In this section I try to find which of 12 films with (010) faces that contain tellurium has an electron affinity of 3.273 eV to within 0.040 eV, calculating the electron affinity of one candidate after another with r2SCAN in VASP 6.6.1.

The following table summarises the band gap of each candidate as known from earlier calculations.

| candidate | crystal structure | film | band gap (eV) |
|---|---|---|---|
| BeCd4Te3Se2(010) | Cm | 6.5 Å | 2.0 |
| Mg2Zn2CdTe5(010) | Imm2 | 4.4 Å | 2.5 |
| Sn2Te5(010) | C2/m | 8.6 Å | 0.8 |
| ZnCd2Te2Se(010) | Imm2 | 4.4 Å | 1.9 |
| Cd2Hg3Te3Se2(010) | Cm | 9.2 Å | 1.2 |
| Zn2BeTeS2(010) | Imm2 | 5.9 Å | 1.3 |
| GaInTeS2(010) | Imm2 | 15.0 Å | 2.1 |
| Ge6TeSe5(010) | Cm | 17.8 Å | 0.8 |
| Zn5Te4Se(010) | Cm | 4.2 Å | 2.9 |
| MgCdHgTe3(010) | Imm2 | 9.2 Å | 1.6 |
| Cd4TeSeS2(010) | Cm | 8.6 Å | 2.0 |
| TlAgTe(010) | Pnma | 4.8 Å | 0.7 |

Since earlier results for films with (010) faces that contain tellurium show that a larger band gap generally comes with a smaller electron affinity, this was used as a guide in the search. The first candidate is Cd4TeSeS2(010), whose electron affinity comes out as 3.998 eV. The value is above the target, so the search moves to a candidate with a larger band gap. This is Zn5Te4Se(010), whose band gap is 2.9 eV, and it gives 2.815 eV. A straight line through the last two results puts the target at a band gap of about 2.6 eV. Of the remaining candidates, Mg2Zn2CdTe5(010) comes closest with 2.5 eV, and it gives 3.252 eV. This is close enough to the target of 3.273 eV, so this crystal is the one that was sought, found after three runs.